PbAs2S4 (Pnma): finding the pressure for a given density

The density of PbAs2S4 (Pnma) is to be brought to 5.15 g/cm³, within 0.04 g/cm³, by choosing the pressure. Each run is a PET-MAD-S 1.6 calculation in UPET 0.3.1. Calculations can only be run at the following settings: 0, 1.5, 3 and 6 GPa.

The first run, at 0 GPa, gives 4.82 g/cm³. The current result is too low. Given that pressure raises the density, 1.5 GPa is the sensible next choice, and it yields 5.16 g/cm³. This is within the tolerance of the target, so the search ends here. Interpolation between the runs puts the exact value of 5.15 g/cm³ at about 1.46 GPa.